### Setting the density of GaBP2 (P-4m2) by pressure

Calculations with PET-OMat-S in UPET were run to find the pressure that brings the density of GaBP2 (P-4m2) to 4.290 g/cm³, within 0.030 g/cm³. Runs are restricted to 0, 5, 10, 15 and 20 GPa, and no intermediate settings can be computed.

Starting at 0 GPa, the calculation yields 3.716 g/cm³. Because pressure raises the density, a value that is too low calls for a move toward 10 GPa. The run there gives 4.025 g/cm³.

Drawing a straight line through the last two results puts the target near 18.6 GPa, so the next run is at 20 GPa. It gives 4.280 g/cm³. This lies within the tolerance, and the search ends here.

Below, the runs appear in the sequence in which they were carried out.

```
pressure (GPa)  density (g/cm³)
0                         3.716
10                        4.025
20                        4.280
```